At what biaxial strain in the (001) plane does the density of Ba2ZrTiO6 (P4/mmm) come to 6.116 g/cm³, within 0.020 g/cm³? Calculations with PBE in CP2K 2026.2 answer this. Values exist only at -2, -1, 0, +1 and +2 %, with no intermediate settings.

Run one, at 0 %, gives 5.941 g/cm³. It is known that stretching a crystal usually lowers its density. As the value obtained so far is too low, -1 % is chosen next and yields 6.022 g/cm³.

A linear estimate places the target at about -2.2 %. The run at the nearest setting, -2 %, yields 6.104 g/cm³. This meets the target within the tolerance and concludes the search.

A complete list of the runs, in the order made, follows.

| strain (%) | density (g/cm³) |
|---|---|
| 0 | 5.941 |
| -1 | 6.022 |
| -2 | 6.104 |